The question is which of 10 crystals of space group P4/mmm has a maximum zone-centre phonon frequency without LO shift of 237 cm⁻¹, within 20 cm⁻¹. The maximum zone-centre phonon frequency without LO shift is calculated with PBE in VASP, one candidate at a time. The table below lists the mean nearest-neighbour distance of every candidate, taken from earlier calculations.

```
candidate,mean nearest-neighbour distance (Å)
Ba2AlSbO6,2.1571
KLaTi2O6,2.1153
ZnGaCu2,2.6201
IrW,2.7758
ScTaPb2O6,2.1603
SrTiAl2O6,1.9795
NaLaBiI,3.2911
CoNiB2,2.1495
Li2PbPN,2.2661
BaMgF4,2.3565
```

Among crystals of space group P4/mmm, a larger mean nearest-neighbour distance mostly goes with a lower maximum zone-centre phonon frequency without LO shift, according to earlier results. The search uses this trend to pick the next candidate.

First, NaLaBiI is calculated, giving a maximum zone-centre phonon frequency without LO shift of 113 cm⁻¹. A value that is too low calls for a smaller mean nearest-neighbour distance, so IrW, whose mean nearest-neighbour distance is 2.7758 Å, is calculated next, giving 149 cm⁻¹. This is too low, so a crystal with a smaller mean nearest-neighbour distance is next: ZnGaCu2, with 2.6201 Å. It gives 204 cm⁻¹. Since the result falls short of the target, the next choice is BaMgF4, whose mean nearest-neighbour distance of 2.3565 Å is smaller. It yields 404 cm⁻¹. After four runs, the search stops short of its aim. The accumulated results and the guiding rule place the mean nearest-neighbour distance of the wanted crystal between 2.3565 Å and 2.6201 Å. None of the remaining candidates lies in that interval, and the nearest value obtained was 204 cm⁻¹, for ZnGaCu2.